The question was at which pressure the density of states near the Fermi level of SrMg (CsCl type) reaches 0.842 states/eV per atom, within 0.006 states/eV per atom. We answered it with PBE calculations in Quantum ESPRESSO 7.5. Only the settings 0, 1, 2 and 4 GPa were available for the runs.

Starting at 0 GPa, we obtained 0.908 states/eV per atom. After the first run at the end of the range gave too high a value, the only settings left were on one side of it. We ran 2 GPa next. The result was 0.842 states/eV per atom. This was close enough to 0.842 states/eV per atom, which ended the search after two runs.